**Tuning the density of Na3HfF8 (Cmcm) by biaxial strain in the (010) plane**

For Na3HfF8 (Cmcm), we need the biaxial strain in the (010) plane at which its density comes to 3.726 g/cm³ within 0.010 g/cm³. We find it with PET-OMAD-S runs in UPET 0.3.1. The available settings are -4.5, -3, -1.5 and 0 %, and runs are limited to these.

At 0 %, the first result is 3.537 g/cm³.

So far the result is too low. Given that stretching a crystal usually lowers its density, -1.5 % is the natural next step, and it gives 3.630 g/cm³.

Linearly, the last two runs point to about -3.0 %. Running at -3 %, the nearest available, yields 3.727 g/cm³.

Since this falls within the tolerance, no further run is needed.